The aim is to find, among 15 crystals of two elements, one whose Drude plasma energy comes to 2.402 eV, within 0.200 eV. I ran r2SCAN in the unnamed plane-wave code for one candidate at a time. Each candidate's Fermi velocity is known from earlier calculations and is given in the following table.

```
candidate,mean Fermi velocity (×10⁵ m/s)
TaGa3 (I4/mmm),3.870
InAg (WC type),12.174
RhW (P4/mmm),7.917
Nb2W (I4/mmm),5.376
WMo (CsCl type),6.577
Cu2Rh (Immm),3.186
TaNi3 (I4/mmm),4.502
AlPt (R-3m),10.489
NbP2 (P6/mmm),6.811
AlNi (R-3m),6.633
SnP (I4mm),14.053
TaW3 (Cmmm),7.521
IrRu (R-3m),7.226
W2Mo (P-3m1),8.357
TaRu (Cmmm),4.662
```

For crystals of two elements, the earlier data suggest a pattern: the Fermi velocity and the Drude plasma energy mostly rise together. So when I needed a higher Drude plasma energy, I looked at candidates with a higher Fermi velocity.

1. I started with W2Mo, whose Drude plasma energy came out as 7.824 eV.
2. The result was above the target, so the next run was TaGa3, with its lower Fermi velocity of 3.870 ×10⁵ m/s. It gave 2.462 eV.

That matches the target of 2.402 eV within the tolerance, which makes this crystal the one sought. The search took two runs.